We want the biaxial strain in the (001) plane at which SiGe7 (P-43m) has a mean nearest-neighbour distance of 2.448 Å, to within 0.001 Å. The runs use PBE in VASP 6.6.1. The available settings are -1.5, -1, -0.5 and 0 %. There are no runs at any other setting.

The first calculation, at 0 %, yields 2.458 Å. We know that stretching a crystal usually moves its atoms apart. With the current value too high, that points to -1 %, and the run there gives 2.448 Å. That is close enough to 2.448 Å, within the tolerance, so the search ends after two runs.